Here the target is a density of 11.491 g/cm³ for CuPd3 (Cmmm), within 0.020 g/cm³, and the quantity we vary is the biaxial strain in the (001) plane. Calculations are done with PET-OMAD-S in UPET. Keep in mind that calculations are available only at -1.6, -0.8, 0, +0.8 and +1.6 %, so the answer has to be one of these settings.

A first run at +1.6 % gives 11.279 g/cm³. So far the result is too low. Recall that stretching a crystal usually lowers its density. Following that, we try 0 % next and obtain 11.477 g/cm³. The target is met within the tolerance, and the search is complete.